This part asks at which biaxial strain in the (110) plane the density of states near the Fermi level of CaCoAgAs2 (I-4m2) comes to 0.682 states/eV per atom, with a tolerance of 0.006 states/eV per atom. To answer this, calculations were run with PBEsol in GPAW. Calculations can only be carried out at the following settings: -2.25, -1.5, -0.75 and 0 %.

The search starts at 0 %, where the result is 0.745 states/eV per atom. Since the first result was too high and it came from the setting at the very end of the range, the search had to move in the only direction left. This led to -0.75 %, which gave 0.722 states/eV per atom.

A straight line through the last two runs reaches the target at about -2.05 %. The nearest setting available is -2.25 %, which gives 0.663 states/eV per atom. Drawing a straight line through the last two results puts the target at about -1.77 %. The closest available setting is -1.5 %, and there the value is 0.694 states/eV per atom. The search ends without a match. The results for -2.25 % and -1.5 % bracket the target of 0.682 states/eV per atom, but both are outside the tolerance, and there is no setting between them. The nearest result is 0.694 states/eV per atom, from -1.5 %. Drawing a straight line between the two results gives an estimate of about -1.79 % for the target.